Problem: at which biaxial strain in the (001) plane does the electronic permittivity of AgCl (rock salt) reach 5.73, to within 0.01? This is answered by calculations with LDA in VASP. The runs are restricted to -1, 0, +1 and +2 %, and no other settings are available.

Starting at 0 %, the calculation gives 5.77. This is too high, and one run does not show which way to go, so a second run is made at +1 %. It gives 5.74. The result agrees with the target of 5.73 within the tolerance, so no further runs are needed.